The volume per atom of GaInAs2 (Aem2) was to be brought to 25.34 Å³, within 0.01 Å³, by choice of the strain along [001] under uniaxial stress. The runs used PBEsol in GPAW. No runs were possible between or beyond the listed settings, which were -1.5, -1, -0.5 and 0 %.

A first run at 0 % gave 25.44 Å³. The value so far was too high. Since stretching a crystal usually gives it more volume, the next run used -1 %, which gave 25.37 Å³. A linear estimate from the last two runs put the target at about -1.43 %. The run was made at -1.5 %, the nearest available, and gave 25.34 Å³. The value lay within the tolerance, which ended the search.

All runs described above are listed below in the order in which they were made.

```
strain (%)  volume per atom (Å³)
0                          25.44
-1                         25.37
-1.5                       25.34
```